## Determination of the biaxial strain in the (001) plane at which Al5GaAs2P4 (Cm) attains a specified in-plane stress

The aim is an in-plane stress of −1.21 GPa (tolerance 0.30 GPa) for Al5GaAs2P4 (Cm), to be reached by adjusting the biaxial strain in the (001) plane. All runs are carried out with UPET at the PET-OMAD-S+D3(BJ) level. Calculations are available only at the settings -2, -1, +1 and +2 %.

At −2 %, a value of −2.87 GPa is obtained. A value that is too low has been obtained up to this point. Given that more stretching needs more tensile stress, the next run is made at −1 %. The result is −1.38 GPa. The tolerance is met, and no further runs are needed. In all, two runs were made.